I looked for the biaxial strain in the (0001) plane that brings the density of GaInO3 (R3c) to 6.98 g/cm³, within 0.02 g/cm³, using WC in SIESTA 5.4.2. We can only run at -1.5, 0, +1.5 and +3 %, which means the closest match among those is the best we can report.

At 0 %, the first calculation comes out at 6.88 g/cm³.
The current value is too low, and stretching a crystal usually lowers its density. That makes -1.5 % the sensible next step. It gave 6.99 g/cm³.
That sits within the tolerance of the target, so no further runs are needed. Total: two runs.